Biaxial strain in the (0001) plane needed to reach a target density in ScGaO3 (R32)

The task is to find the biaxial strain in the (0001) plane at which ScGaO3 (R32) has a density of 4.833 g/cm³, to within 0.008 g/cm³. The calculations use PBE in VASP 6.6.1. The runs were limited to -1, 0, +1 and +2 %, and any answer has to be chosen from among these settings.

At +2 %, the starting point, the result is 4.775 g/cm³.

The value so far is too low. Since stretching a crystal usually lowers its density, the next setting to try is +1 %, which gives 4.829 g/cm³. The value is within the tolerance, which completes the search after two runs.